Finding among crystals that contain aluminium a crystal with a target formation energy

We searched among 13 crystals that contain aluminium for one with a formation energy of −0.41 eV/atom, within 0.10 eV/atom, calculating the formation energy of one candidate at a time with SevenNet-l3i5 in SevenNet.

Each candidate's mean nearest-neighbour distance had been calculated earlier. The values were as follows.

| candidate | mean nearest-neighbour distance (Å) |
|---|---|
| Al2GaInSb4 (R3m) | 2.710 |
| AlGaIn2Te3Se (Immm) | 2.868 |
| AlIn6Sb7 (R3) | 2.806 |
| Al4CSN2 (I-42m) | 1.981 |
| AlAgS2 (I-42d) | 2.354 |
| AlGaIn2P4 (R3m) | 2.440 |
| CaTiAl2O6 (I-42m) | 1.944 |
| Al2Ga2InSb2As3 (Cm) | 2.546 |
| AlW2Mo2S8 (Imm2) | 2.332 |
| Sc3TiAl2O9 (P4/mmm) | 1.975 |
| ZnAl6SnN8 (Pm) | 1.913 |
| AlInSe3 (R-3c) | 2.592 |
| Al2Co3Ru3 (P-6m2) | 2.593 |

The choice was guided by earlier results for crystals that contain aluminium: among them, a larger mean nearest-neighbour distance mostly came with a higher formation energy.

1. The search started with Al2GaInSb4. Its formation energy was −0.14 eV/atom.
2. Since the last result was too high, a candidate with a smaller mean nearest-neighbour distance was taken. For Al2Co3Ru3 (2.593 Å), −0.14 eV/atom was obtained.
3. Being too high, the result led to the choice of Al2Ga2InSb2As3, a crystal with a smaller mean nearest-neighbour distance of 2.546 Å, which yielded −0.28 eV/atom.
4. The last value exceeded the target, so AlGaIn2P4, with its smaller mean nearest-neighbour distance of 2.440 Å, was calculated next, giving −0.35 eV/atom.

With the value inside the tolerance around the target of −0.41 eV/atom, this crystal was the answer, found after four runs.